The question is which of 16 crystals that contain zinc has a Young's modulus of 131 GPa, within 4 GPa. The Young's modulus is calculated with PET-MAD-S 1.6 in UPET 0.3.1, one candidate at a time. For each candidate, the mean nearest-neighbour distance was calculated earlier. The table below collects these values.

```
candidate        structure  mean nearest-neighbour distance (Å)
Mg2Zn2TeSe3           P3m1                                 2.54
Zn3Cd2TeSe4           Imm2                                 2.54
Mg2Zn3SeS4             R3m                                 2.37
ZnPdP4                  Pc                                 2.25
ZnSnSbAs               P-4                                 2.58
Zn3HgTe3Se              Cm                                 2.59
Cs2CaZnBr6           Fm-3m                                 2.90
ZrZn2Cu4GeS8          Amm2                                 2.30
MgZn4Te5             I-4m2                                 2.66
ZnPbTe2               R-3m                                 2.99
Zn2Ge         antifluorite                                 2.59
Zn3CdSe4              P3m1                                 2.48
Zn2GeSnN4               Pc                                 1.95
ZnCu2SnSe2S2            C2                                 2.36
LaZn             CsCl type                                 3.24
NaLaZn4P4             P2/m                                 2.53
```

The choice of candidates relies on earlier results for crystals that contain zinc. There, the Young's modulus mostly falls as the mean nearest-neighbour distance rises. Those with a larger mean nearest-neighbour distance mostly have a lower Young's modulus.

The search starts with Zn2GeSnN4. The calculated Young's modulus is 215 GPa. Too high. The next pick is NaLaZn4P4, whose mean nearest-neighbour distance is larger, at 2.53 Å. It gives 99 GPa. A linear estimate from the last two results gives a mean nearest-neighbour distance of about 2.37 Å. The closest remaining candidate is Mg2Zn3SeS4, with 2.37 Å. Its result is 69 GPa. The result for Mg2Zn3SeS4 moved away from the target. This goes against the rule of thumb. The mean nearest-neighbour distance is not all that counts. Since the value is too low, ZnPdP4 follows. Its mean nearest-neighbour distance of 2.25 Å is smaller. The calculation gives 133 GPa. This crystal is the one sought. The search ends after four runs.